The question is which of 12 crystals of four elements has a band gap of 2.124 eV, within 0.090 eV. The band gap is calculated with r2SCAN in VASP 6.6.1, one candidate at a time. Before these calculations, all structures had been relaxed with PBEsol.

Each candidate has a known mean atomic mass. These values are listed here.

```
candidate    structure  mean atomic mass (u)
Ge4SnTe4Se         R3m                 99.86
Y2Sc2InN5          R3m                 45.26
ZrNb3C2N2         P3m1                 52.75
MnFe2Ni6Pd3       Pmm2                 69.84
La4SeS3O4           Cm                 66.23
YAlInN3           P4mm                 45.45
MgCr4CoO8        F-43m                 29.94
AlCuBi2P2           C2                 95.07
Zr2HfTi5N4        Amm2                 54.69
Sc2GaBN4            Pm                 28.31
BaCdAs2O7          P-1                 46.51
TiNb5W2C4           Pm                 77.34
```

Among crystals of four elements, a higher mean atomic mass usually goes with a smaller band gap. The search uses this to pick the next candidate.

1. The first candidate is YAlInN3. Its band gap comes out as 0.406 eV.
2. The value falls short of the target. The search moves to a lower mean atomic mass. Sc2GaBN4 has 28.31 u and gives 2.240 eV.
3. The linear estimate for the mean atomic mass is about 29.39 u. Of the remaining crystals, MgCr4CoO8 is closest, at 29.94 u. The value is 1.713 eV.

The search ends here without a match. Based on the results so far and the rule that guided the search, the wanted crystal should have a mean atomic mass between 28.31 u and 29.94 u. None of the untried candidates falls in that range. The closest result was that of Sc2GaBN4, at 2.240 eV.